# How the strain along [0001] under uniaxial stress sets the density of Ti3AlC2 (P6_3/mmc)

At which strain along [0001] under uniaxial stress does the density of Ti3AlC2 (P6_3/mmc) reach 4.128 g/cm³, within 0.006 g/cm³? We answer this with PBE calculations in GPAW. The choice is restricted to the settings -1.5, 0, +1.5 and +3 %, since runs are possible at these values only.

The search begins at 0 %, with a result of 4.216 g/cm³. So far the value is too high. Since stretching a crystal usually lowers its density, the next run moves to the side that this points to, with +3 %, and gives 4.129 g/cm³. This run meets the target. At +3 % we obtain 4.129 g/cm³, and the search ends after two runs.